Calculations with Stillinger-Weber in LAMMPS are used to determine the pressure at which ZnSe (zinc blende) has a volume per atom of 22.257 Å³, within 0.030 Å³. Calculations are available only at 0, 0.5, 1, 1.5 and 2 GPa, so the question can be answered only for these settings.

The search begins at 0 GPa, where the result is 22.773 Å³. Given that pressure lowers the volume per atom, and that the present value is too high, the setting 0.5 GPa follows. Its result is 22.593 Å³. From a straight line through the latest two points, the target is expected at about 1.43 GPa. The next run therefore uses 1.5 GPa, the closest available setting, and yields 22.248 Å³. With this value inside the tolerance, no further runs are needed.